On the biaxial strain in the (0001) plane required for a given band gap in Al2SbAs (P3m1)

Using GPAW and LDA, a series of runs was performed on Al2SbAs (P3m1) to locate the biaxial strain in the (0001) plane at which its band gap equals 0.395 eV within 0.004 eV. All calculations start from structures relaxed with r2SCAN. Results can be obtained at -3, -2, -1 and 0 %, but not at intermediate or further settings.

A first calculation at -2 % gives a value of 0.388 eV. This is below the target. Since a single run does not show which direction to take, a second run is made at -1 %, giving 0.357 eV. As the previous step moved away from the target, the search turns to -3 %, on the opposite side. The result is 0.397 eV. This result is close enough to the target, within the stated tolerance, and the search ends at this point.

All of the runs discussed so far are collected in the table below, in chronological order.

| strain (%) | band gap (eV) |
|---|---|
| -2 | 0.388 |
| -1 | 0.357 |
| -3 | 0.397 |